For Al5GaAs3P3 (P3m1), which biaxial strain in the (0001) plane gives a mean nearest-neighbour distance of 2.363 Å within 0.002 Å? Calculations with PBEsol+D3(BJ) in GPAW decide. Given: calculations can be carried out at -2, -1, 0, +1 and +2 % and at no intermediate or further setting.

First result, at 0 %, is 2.378 Å.

The value so far is too high. Since stretching a crystal usually moves its atoms apart, the next setting is -2 %, on the side this indicates. It gives 2.362 Å. That meets the target of 2.363 Å within the tolerance, so no further run is needed.